### Locating a crystal with a given volume per atom among crystals of space group C2

Which of 15 crystals of space group C2 has a volume per atom of 12.80 Å³, within 0.90 Å³? This is found by calculations with PET-MAD-S 1.6 in UPET, one candidate at a time. For each candidate, the mean atomic mass is known in advance. The values are as follows.

```
candidate    mean atomic mass (u)
Ga5As2P3                    59.14
SiGe3Sn2N8                  42.53
Zr6Hf2C3N5                  63.15
Si5C7                       18.71
Cd4GeSn3As8                 92.36
SiSnSe4                     77.11
Ta3NbGe2Se2                117.37
CaAlInTe2S2                 71.60
Al2B3N5                     15.64
Al3GaIn2As6                 69.15
GaIn3Te2Se2                103.42
Hf3WSi2                    129.25
Cd2Sn2Sb3P                 107.31
In2AgAuI2N2                102.04
Si3Ge3N8                    29.59
```

The choice is guided by earlier results for crystals of space group C2. In these, a higher mean atomic mass mostly went with a larger volume per atom.

A first calculation is made for Ta3NbGe2Se2. It gives 17.50 Å³. Too high a value is found. Next comes In2AgAuI2N2, whose mean atomic mass is lower, at 102.04 u. The result is 24.27 Å³. The result for In2AgAuI2N2 moved away from the target. This goes against the rule of thumb. So the mean atomic mass is not all that counts. The search is continued. To bring the value down, the next candidate is Zr6Hf2C3N5, with a lower mean atomic mass of 63.15 u. Its result is 12.37 Å³. The crystal sought has therefore been found.